**Screening of crystals that contain sodium for a prescribed band gap**

Among 10 crystals that contain sodium, one with a band gap of 1.9 eV within 0.2 eV is searched for. Each candidate is calculated in turn with HSE03 using VASP. The calculations were based on structures previously relaxed with PBE.

The candidates are listed with their known mean atomic mass.

```
candidate,mean atomic mass (u)
Na2BrCl (R-3m),40.3
NaCrSe2 (C2/m),58.2
Na3P (P6_3/mmc),25.0
NaLiS2 (P3m1),23.5
NaLiCl2O8 (Amm2),19.1
K5NaTe3 (P-62m),66.8
Na2InCuP2 (P-4m2),47.7
NaLiS2 (P-6m2),23.5
Na2InAuP2 (P-4m2),70.0
NaLiNb2Se6 (R3),69.0
```

In choosing among the candidates, use is made of the observation that, for crystals that contain sodium, a higher mean atomic mass mostly goes with a smaller band gap. A band gap of 0.0 eV is obtained for Na2InAuP2, the first candidate. This is too low, so a crystal with a lower mean atomic mass is taken next: NaCrSe2, with 58.2 u. It gives 1.2 eV. The linear estimate based on the last two results is a mean atomic mass of 51.3 u. Na2InCuP2, with 47.7 u, is the closest candidate left, and 0.6 eV is obtained. The value for Na2InCuP2 departs from the target despite the rule of thumb, indicating that the mean atomic mass is not decisive by itself. The search proceeds. Since the value is too low, Na3P is calculated next for its lower mean atomic mass of 25.0 u. The result is 0.9 eV. The result is too low. NaLiS2 (P3m1), whose mean atomic mass is lower at 23.5 u, follows and gives 2.0 eV. The crystal sought is thus identified after five runs.